We sought the biaxial strain in the (001) plane at which Mg3ZnO4 (Pm-3m) had a mean nearest-neighbour distance of 2.07 Å, within 0.01 Å, and answered the question with PBEsol in VASP. No settings other than -3, -2, -1 and 0 % could be used for the runs.

The search began at 0 %, where the value came out at 2.11 Å. So far the result had been too high. It is known that stretching a crystal usually moves its atoms apart. The search therefore moved to −2 %, and this gave 2.07 Å. This lay within the tolerance of the target, and the search ended there after two runs.